**How the biaxial strain in the (001) plane must be set to reach the wanted mean nearest-neighbour distance in TiSiO4 (Cmmm)**

Which biaxial strain in the (001) plane gives TiSiO4 (Cmmm) a mean nearest-neighbour distance of 1.821 Å, within 0.001 Å? Runs with SevenNet-0 in SevenNet 0.13.0 settle this. We may carry out runs at -0.8, 0, +0.8 and +1.6 % and at no intermediate or additional settings.

We start at 0 % and obtain 1.829 Å. So far the result is too high, and stretching a crystal usually moves its atoms apart. This points to -0.8 %, where we obtain 1.821 Å. This falls within the tolerance, which ends the search.